## Matching a target maximum zone-centre phonon frequency without LO shift within crystals of space group C2/m

This brief looks among 10 crystals of space group C2/m for one with a maximum zone-centre phonon frequency without LO shift of 287.89 cm⁻¹, with a tolerance of 9.00 cm⁻¹. Runs use optB88-vdW in CP2K 2026.2, one candidate at a time. Each candidate's mean atomic mass is known in advance. The table gives it.

```json
[
  {"candidate": "Hf2SnS6", "mean atomic mass (u)": 74},
  {"candidate": "ZrPtS4", "mean atomic mass (u)": 69},
  {"candidate": "AuBiCl4", "mean atomic mass (u)": 91},
  {"candidate": "TiSn3Te4S4", "mean atomic mass (u)": 87},
  {"candidate": "PtSnS4", "mean atomic mass (u)": 74},
  {"candidate": "Al6CuRu2", "mean atomic mass (u)": 48},
  {"candidate": "AlSe", "mean atomic mass (u)": 53},
  {"candidate": "InSe", "mean atomic mass (u)": 97},
  {"candidate": "HfSeS", "mean atomic mass (u)": 97},
  {"candidate": "HfTeSe", "mean atomic mass (u)": 128}
]
```

Within crystals of space group C2/m, earlier results link a higher mean atomic mass to a lower maximum zone-centre phonon frequency without LO shift in most cases. I let this steer the search. The first candidate is Hf2SnS6, and its maximum zone-centre phonon frequency without LO shift comes out as 324.80 cm⁻¹. The result is above the target. Next is TiSn3Te4S4, whose mean atomic mass is higher at 87 u. It gives 303.27 cm⁻¹. Above the target, so the next candidate should have a higher mean atomic mass. InSe, at 97 u, gives 203.93 cm⁻¹. A straight line through the last two results puts the target at a mean atomic mass of about 89 u. Of those left, AuBiCl4 comes nearest (91 u), and it gives 227.56 cm⁻¹. The search closes without a hit. Aiming at 287.89 cm⁻¹, I expected the wanted mean atomic mass to fall between 87 u and 91 u, following the results so far and the search rule. No candidate left untried falls in that range. My closest result was 303.27 cm⁻¹, for TiSn3Te4S4.